**Selection of crystals that contain strontium by density**

MACE-MPA-0 calculations in MACE 0.3.16 are used to find, among 12 crystals that contain strontium, one with a density of 6.158 g/cm³. A result within 0.070 g/cm³ counts as a match. Candidates are calculated one by one.

The table below gives the known mean atomic mass of every candidate.

| candidate | structure | mean atomic mass (u) |
|---|---|---|
| Sr2LaZrO6 | Fm-3m | 50 |
| Sr2TiTaNi2As4 | C222 | 82 |
| SrLaZr2O6 | I-42m | 50 |
| BaSr2Pb3O9 | P-3m1 | 72 |
| Sr2VBiO6 | P4/mmm | 53 |
| SrRuO3 | C2/m | 47 |
| SrCa2Pd3O6 | Cmmm | 49 |
| Sr2NbPbO6 | P4/mmm | 57 |
| SrPdS2O | Cmcm | 55 |
| Sr2ZrOsO6 | P4/mmm | 55 |
| Sr2VAsO6 | P4/mmm | 40 |
| SrZrRu2Si2 | P4mm | 73 |

The choice is guided by earlier results for crystals that contain strontium. In these, a higher mean atomic mass mostly comes with a higher density.

1. The first candidate is Sr2ZrOsO6. Its density comes out at 6.668 g/cm³.
2. This is too high. A crystal with a lower mean atomic mass is next: SrCa2Pd3O6, with 49 u. It gives 6.119 g/cm³.

The crystal meets the target. No further candidates are needed.